# Strain along [111] under uniaxial stress as a means of setting the transverse strain of Al2Au (antifluorite)

We determine the strain along [111] under uniaxial stress at which the transverse strain of Al2Au (antifluorite) reaches 0.118 % to within 0.030 %, using LAK calculations performed with VASP. Runs could be performed exclusively at -1, -0.5, +0.5 and +1 %, and no intermediate settings were considered.

The first run, at +0.5 %, gives −0.135 %. The value obtained so far is too low. Since a crystal that is stretched in one direction usually shrinks across it, the next run used −1 %, which gave 0.266 %. From a linear estimate through the last two points, the target is expected near −0.45 %. We therefore run at −0.5 %, the closest available setting, and obtain 0.131 %. With this result inside the tolerance, the search is complete after three runs in total.